For VMoC (P3m1), we look for the biaxial strain in the (11-20) plane that brings the strain normal to the plane to −0.30 %, within 0.06 %. Each setting is calculated with rev-vdW-DF2, using CP2K 2026.2. Only the following settings can be run: -1, -0.5, +0.5 and +1 %.

Run 1 is at −0.5 %. It gives 0.28 %.

The value so far is too high. Since a crystal that is stretched in a plane usually gets thinner across it, the next setting should lie on the side that corrects this, so the next run uses +0.5 %. It gives −0.27 %. That is close enough to the target −0.30 %, and the search ends after two runs.